Calculations with rigid-ion Morse in LAMMPS are used to determine the share of Ti replaced by Sn at which BaSr2Ti3O9 (P-3m1) reaches a transverse speed of sound of 4.069 km/s, allowing a deviation of 0.040 km/s. Calculations are available only at 0, 33.3, 66.7 and 100 %, so the answer can be given only in terms of these settings.

The search begins at 66.7 %, where the calculation yields 3.814 km/s.

Since the result is too low and the direction of change is not yet known, a second run is carried out at 100 %, which yields 3.740 km/s.

The change took the result further from the target, so the next calculation is made on the other side, at 33.3 %, and returns 3.957 km/s.

The last step went in the right direction but not far enough, so the next run is made further on, at 0 %, giving 4.142 km/s.

Since the target of 4.069 km/s falls between the results at 0 % and 33.3 %, two adjacent settings, and neither is within the tolerance, the search concludes without a match. The nearer of the two is 0 %, which gave 4.142 km/s, and a linear interpolation suggests that the target would be reached near 13 %.